The question here is at which biaxial strain in the (010) plane the mean nearest-neighbour distance of Nb2B2SO7 (Cm) reaches 1.5790 Å, within 0.0009 Å, and we answer it with PBEsol calculations in Quantum ESPRESSO 7.5. Only the settings -3, -2, -1 and 0 % are available for runs, so the search is limited to these.

The search begins at 0 %, where the value is 1.5985 Å.

Our current value is too high. Physics points the way here: stretching a crystal usually moves its atoms apart. Following that, we moved to -1 % and obtained 1.5945 Å.

That moved in the right direction without reaching the target, so we continue to -2 % and get 1.5873 Å.

Fitting a straight line through the two most recent results gives about -3.2 %, and the nearest setting, -3 %, yields 1.5796 Å.

The result is within the tolerance, which completes the search after four runs.